# Selecting from crystals of space group P3m1 by formation energy

We seek, among 16 crystals of space group P3m1, one with a formation energy of -0.75 eV/atom (tolerance 0.04 eV/atom). Candidates are calculated one by one with PBE+D3(BJ) in GPAW 26.7.0.

The candidates and their mean nearest-neighbour distances, as found in earlier calculations, are given in the table.

\begin{tabular}{lr}
\hline
candidate & mean nearest-neighbour distance (Å) \\
\hline
GeSn2Te3SeS2 & 2.78 \\
MgCdSeS & 2.50 \\
HfTi2SeS5 & 2.47 \\
GaInTe2 & 2.69 \\
TaSn2Se3S3 & 2.60 \\
ZrVSe2S2 & 2.50 \\
LiInSe2 & 2.51 \\
HfW2S6 & 2.45 \\
ReMoTe2S2 & 2.50 \\
SnSbBr & 2.96 \\
Pt3TeSe5 & 2.55 \\
Ga4Te3Se & 2.54 \\
In8Te2Se3S3 & 2.66 \\
TiNbMo2S8 & 2.42 \\
Ga7InSe7S & 2.48 \\
TiPtMo2S8 & 2.41 \\
\hline
\end{tabular}

In earlier results for crystals of space group P3m1, the mean nearest-neighbour distance and formation energy mostly rise together, a larger mean nearest-neighbour distance going with a higher formation energy. This shapes the choice.

The first candidate is TaSn2Se3S3. Its formation energy comes out at -0.58 eV/atom. Too high. We therefore take Ga4Te3Se, whose mean nearest-neighbour distance is smaller (2.54 Å), and obtain -0.36 eV/atom. Ga4Te3Se does not follow the rule of thumb: its result lies further from the target. Other factors besides the mean nearest-neighbour distance matter, and we continue. Since the value exceeds the target, we choose a smaller mean nearest-neighbour distance: TiPtMo2S8 (2.41 Å), which gives -0.77 eV/atom. That matches the target within the tolerance, and the search is complete after three runs.